# NaLi2F3 (Immm): lattice parameter c as a function of pressure

Which pressure gives NaLi2F3 (Immm) a lattice parameter c of 9.046 Å? The tolerance is 0.010 Å. Runs with SevenNet-l3i5 in SevenNet settle this. Runs are available only at the following settings: 0, 1.5, 3, 4.5 and 6 GPa.

At 3 GPa the result is 9.008 Å. The result up to now is too low. The relevant fact is that pressure usually shortens the lattice parameters. This points toward 1.5 GPa. At 1.5 GPa the value is 9.074 Å. Between 1.5 GPa and 3 GPa there is no further setting. Their results enclose the target of 9.046 Å. Each misses the tolerance. The best available result is 9.074 Å, from 1.5 GPa. Interpolating linearly gives about 2.1 GPa for the target.